The aim is to find the biaxial strain in the (0001) plane at which MgO (wurtzite) has a band gap of 4.57 eV to within 0.01 eV, using HSE03 in VASP 6.6.1. All structures were relaxed with PBE before these calculations. We can carry out calculations at 0, +0.75, +1.5 and +2.25 %, and at no other settings.

At 0 % the result is 4.75 eV. Starting from an extreme setting gave a value above the target. That leaves only the settings on one side, and +0.75 % comes next, at 4.66 eV. Drawing a straight line through the last two results suggests about +1.50 %. The nearest setting we can use is +1.5 %, giving 4.57 eV. That meets the tolerance, and the search finishes after three runs.

For reference, the table below gives every run in the order it was made.

```
strain (%)  band gap (eV)
0                    4.75
0.75                 4.66
1.5                  4.57
```